Finding the share of Zn replaced by Cd that gives Mg2Zn3O5 (Cm) a chosen density

At which share of Zn replaced by Cd does the density of Mg2Zn3O5 (Cm) reach 5.020 g/cm³, to within 0.040 g/cm³? We answer this with LDA calculations in CP2K 2026.2. Only the settings 0, 33.3, 66.7 and 100 % are available for runs.

The first run, at 66.7 %, gives 5.295 g/cm³.

Too high so far, and with one point the direction is unknown. The run at 33.3 % gives 4.997 g/cm³.

This meets the target of 5.020 g/cm³ within the tolerance, so no further runs are needed. In total the search took two runs.

An interpolation between the runs puts the exact value of 5.020 g/cm³ at about 35.9 %.